The aim is to establish the biaxial strain in the (001) plane for which the volume per atom of AlIn2Sb3 (I-4m2) lies within 0.020 Å³ of 34.268 Å³. To this end, runs at several settings were made with PET-OMat-S in UPET 0.3.1. Only the settings -0.5, 0, +0.5 and +1 % are accessible to calculation.

Starting at -0.5 %, one obtains 34.124 Å³. The next run uses 0 % and gives 34.280 Å³. This setting was chosen because the value so far was too low, and stretching a crystal usually gives it more volume. The deviation from the target is within the tolerance, and the search ends here.